### Finding the biaxial strain in the (001) plane at which CoOsSb4 (P2/m) has a desired mean nearest-neighbour distance

This study addressed the biaxial strain in the (001) plane required for a mean nearest-neighbour distance of 2.5806 Å in CoOsSb4 (P2/m), within 0.0006 Å. The mean nearest-neighbour distance was calculated with SevenNet-l3i5 using SevenNet. Only the settings -1, 0, +1 and +2 % were available for the calculations.

At 0 %, the initial run resulted in 2.5725 Å. It is known that stretching a crystal usually moves its atoms apart. As the current value was too low, +1 % was tried next and yielded 2.5766 Å. Drawing a straight line through the last two points gave an estimate of about +2.0 %. The nearest available setting was +2 %, which gave 2.5804 Å. The target of 2.5806 Å was thus met within the tolerance, and no further runs were made.